The task is to find the pressure that brings the maximum zone-centre phonon frequency without LO shift of BaZrO3 (cubic perovskite) to 518.70 cm⁻¹, within 3.00 cm⁻¹. Each run is a calculation with SevenNet-0 in SevenNet. Only the settings 0, 3, 6 and 9 GPa are available for the calculations.

Start with a run at 0 GPa. This gives 472.04 cm⁻¹. A first result below the target at the outermost setting leaves only one direction open. The search therefore turns to 6 GPa and finds 518.86 cm⁻¹. The result agrees with the target 518.70 cm⁻¹ within the tolerance. We stop after two runs.